**Search over strain along [010] under uniaxial stress for a target volume per atom in LiSiNO (Pca2_1)**

At what strain along [010] under uniaxial stress does the volume per atom of LiSiNO (Pca2_1) come to 9.579 Å³, within 0.010 Å³? To answer this, we carried out r2SCAN+D3(BJ)-ATM calculations with the unnamed plane-wave code. Runs could be performed only at -3.6, -2.4, -1.2 and 0 %.

The search begins at 0 %, with a result of 9.652 Å³. Our value is too high. We know that stretching a crystal usually gives it more volume, so the next setting to try is -1.2 %, and it yields 9.576 Å³. This value is close enough to the target of 9.579 Å³, and no further runs are needed.